Tuning the minimum direct gap of CsAuBr2Cl (Cm) by biaxial strain in the (100) plane

The question is at which biaxial strain in the (100) plane the minimum direct gap of CsAuBr2Cl (Cm) reaches 0.470 eV, within 0.010 eV. We answer it with PBEsol calculations in GPAW. Keep in mind that the calculations are available at -1, 0, +1 and +2 % and at no other settings.

The first run, at −1 %, gives 0.247 eV. Starting from an extreme setting, the first result was too low. Settings on that side are exhausted by definition, so we move inward to +1 %. The result there is 0.409 eV. Drawing a straight line through the last two results, the target falls at about +1.8 %. The nearest setting we can use is +2 %. It gives 0.476 eV. This falls inside the tolerance, so no further runs are needed. In total the search took three runs.